## Progress on finding the pressure that gives MnTe (NiAs type) the wanted density

The question for this part of the work was at what pressure the density of MnTe (NiAs type) comes to 7.32 g/cm³, within 0.04 g/cm³. We answered it with LDA calculations in CP2K. The calculations could only be carried out at 0, 2, 4 and 6 GPa, so the answer has to be read from these settings.

A first run at 0 GPa yielded 7.05 g/cm³. The value obtained so far was too low, and since pressure raises the density, the search moved to 4 GPa, which gave 7.58 g/cm³.

From a linear estimate based on the last two runs we expected the target at about 2.0 GPa, so we ran at 2 GPa, the closest setting available, and obtained 7.32 g/cm³. The result matches the target of 7.32 g/cm³ within the tolerance, and with three runs made the search was finished.

All of the runs described above appear in the next table, listed in the sequence in which they were made.

```json
[
  {"pressure (GPa)": 0, "density (g/cm³)": 7.05},
  {"pressure (GPa)": 4, "density (g/cm³)": 7.58},
  {"pressure (GPa)": 2, "density (g/cm³)": 7.32}
]
```